## Finding the pressure that gives Li (bcc) a target product of resistivity and mean free path

The goal is a product of resistivity and mean free path of 9.05 ×10⁻¹⁶ Ω m², within 0.06 ×10⁻¹⁶ Ω m², for Li (bcc), and the setting we vary is the pressure. All runs use PBE in GPAW. Runs are only possible at the following settings: 0, 1, 2 and 4 GPa.

The first run, at 0 GPa, gives 9.43 ×10⁻¹⁶ Ω m².

Since the extreme setting we began with gave a value that was too high, the search could only proceed in one direction. Running 1 GPa next gave 9.05 ×10⁻¹⁶ Ω m². With that, the result sits within the tolerance of the target, and the search closes after two runs.